## Search over biaxial strain in the (001) plane for a target band gap in CaF2 (fluorite)

This search looks for the biaxial strain in the (001) plane that brings the band gap of CaF2 (fluorite) to 6.932 eV within 0.020 eV. All runs use PBEsol in Quantum ESPRESSO 7.5. Only the settings -1, 0, +1 and +2 % were available for the runs.

A first run is made at 0 % and gives 7.242 eV. This is too high, and one run does not show which way to go, so a second run is made at +2 %. It gives 6.939 eV. With this value inside the tolerance, the search stops after two runs.